Among 13 crystals that contain nitrogen, one with a density of 11.7 g/cm³ is sought. The tolerance is 0.3 g/cm³. Candidates are calculated one after another with r2SCAN+SOC in the unnamed plane-wave code. For every candidate, the mean atomic mass is already known. It is given in the table below.

| candidate | mean atomic mass (u) |
|---|---|
| HfN (rock salt) | 96.25 |
| YAl2N3 (P2_1/m) | 30.82 |
| Zr3Ta5N8 (Amm2) | 80.65 |
| ZrHfMoN3 (P3m1) | 67.95 |
| ZnSnN2 (Pna2_1) | 53.03 |
| RuMo3N4 (P-6m2) | 55.62 |
| ZrTaCN (R3m) | 74.55 |
| HfNb5N6 (P-6m2) | 60.59 |
| MgZnIN (R3m) | 57.65 |
| TaMoCN (R3m) | 75.73 |
| GaN (wurtzite) | 41.87 |
| ZrHfNbN3 (P3m1) | 67.44 |
| YN (rock salt) | 51.46 |

The choice of candidates is guided by earlier results. For crystals that contain nitrogen, those with a higher mean atomic mass mostly have a higher density.

1. Candidate 1 is Zr3Ta5N8, with a density of 12.1 g/cm³.
2. The result is too high. So the search turns to a lower mean atomic mass. The choice is TaMoCN, at 75.73 u. Its result is 11.6 g/cm³.

The tolerance is met. The search ends after two runs.